### Matching a set maximum zone-centre phonon frequency without LO shift for TiAl3 (I4/mmm) by varying the pressure

At which pressure does the maximum zone-centre phonon frequency without LO shift of TiAl3 (I4/mmm) come to 377.4 cm⁻¹, within 2.0 cm⁻¹? Calculations with rVV10, run in VASP, are used to find out. Results can only be obtained for 0, 3, 6 and 9 GPa.

The first run, at 0 GPa, gives 351.0 cm⁻¹. With the first result too low at an end of the range, only one side of the settings was left to try. Setting 3 GPa came next and yielded 364.4 cm⁻¹. A straight line through the last two runs reaches the target at about 5.9 GPa. The nearest available setting is 6 GPa, which gives 376.9 cm⁻¹. The result is within the tolerance, and no further runs are needed.